**Screening of crystals of space group I-4m2 by minimum direct gap**

The search covers 15 crystals of space group I-4m2 and seeks a minimum direct gap of 2.1 eV, within 0.1 eV. The minimum direct gap of each candidate is calculated separately with PBEsol+D3(BJ) in SIESTA. Earlier calculations provide the volume per atom for all candidates. These values are collected below.

\begin{tabular}{lr}
\hline
candidate & volume per atom (Å³) \\
\hline
Al4GaAs3N2 & 17.03 \\
Al5As2P3 & 21.17 \\
Al4GaSb2As3 & 24.91 \\
SiO2 & 21.04 \\
Al3Ga2Sb5 & 28.53 \\
Ga5As2P3 & 20.94 \\
Mg2HgTe2Se & 30.80 \\
Al2GaN3 & 10.67 \\
Zn5Te2S3 & 22.41 \\
Al3Sb2As & 26.62 \\
Al2InN3 & 11.87 \\
Al4GaAs3P2 & 21.67 \\
In5As2P3 & 26.21 \\
AlGa2As2P & 21.69 \\
Zn5SeS4 & 19.68 \\
\hline
\end{tabular}

Within crystals of space group I-4m2, earlier results link a larger volume per atom to a smaller value of minimum direct gap in most cases. The candidates are chosen accordingly. The search starts with AlGa2As2P, whose minimum direct gap comes out as 1.5 eV. Too low a value calls for a smaller volume per atom, so Zn5SeS4 (19.68 Å³) follows. It gives 2.1 eV. With this result the search for a crystal matching 2.1 eV is complete.